## Nb2CN (Imma): strain along [100] under uniaxial stress required for a given transverse strain

We look for the strain along [100] under uniaxial stress at which Nb2CN (Imma) has a transverse strain of 0.115 %, within 0.020 %. The runs use PET-OMat-S in UPET 0.3.1. Admissible settings: -1, -0.5, +0.5 and +1 %. No intermediate values can be computed.

The first run, at +1 %, gives -0.211 %. The current result is too low. It is known that a crystal that is stretched in one direction usually shrinks across it. The search therefore moves to +0.5 %, which yields -0.109 %. From the last two runs, a straight line puts the target near -0.60 %. Taking the closest setting, -0.5 %, gives 0.106 %. With 0.106 % at -0.5 %, the condition is fulfilled after three runs.